Density of In6IrSi2O8 (Fm-3m) as a function of biaxial strain in the (001) plane

Calculations with PBE in Quantum ESPRESSO were used to find the biaxial strain in the (001) plane that brings the density of In6IrSi2O8 (Fm-3m) to 6.812 g/cm³ within 0.010 g/cm³. The computed settings are restricted to -3.6, -2.4, -1.2 and 0 %.

The search starts at 0 %, with a result of 6.778 g/cm³. The value obtained so far is too low, and stretching a crystal usually lowers its density. The search therefore moved to -2.4 %, where the result is 6.900 g/cm³. A straight line through the last two runs reaches the target at about -0.7 %. The nearest available setting is -1.2 %, which gives 6.836 g/cm³. The target of 6.812 g/cm³ lies between the results for the neighbouring settings -1.2 % and 0 %, but neither is within the tolerance. The closest is -1.2 %, with 6.836 g/cm³. Linear interpolation between the two results reaches the target at about -0.7 %.